The pressure at which the mean nearest-neighbour distance of Ni4PdPt3Si8 (Pm) reaches 2.3163 Å, within 0.0030 Å, was determined by calculations with PBEsol in VASP 6.6.1. The answer has to be looked for among 0, 5, 10 and 20 GPa, since runs are possible at these settings only.

The first run, at 10 GPa, gave 2.3009 Å. The run so far gave a value that is too low, and pressure usually brings the atoms closer together. This points towards 5 GPa, which was run next and gave 2.3146 Å. This agrees with the target of 2.3163 Å within the tolerance. In total, two runs were made.